At what biaxial strain in the (001) plane does the density of C (diamond) reach 3.557 g/cm³, within 0.020 g/cm³? Calculations with LDA in GPAW 26.7.0 answer this question. Runs are possible at -2.4, -1.2, 0, +1.2 and +2.4 % and at no other setting.

Starting at 0 %, we obtain 3.618 g/cm³. The current value is too high. Since stretching a crystal usually lowers its density, the setting should move accordingly. The next run uses +1.2 %. Its value is 3.545 g/cm³. The result falls within the tolerance around the target. The search is complete after two runs.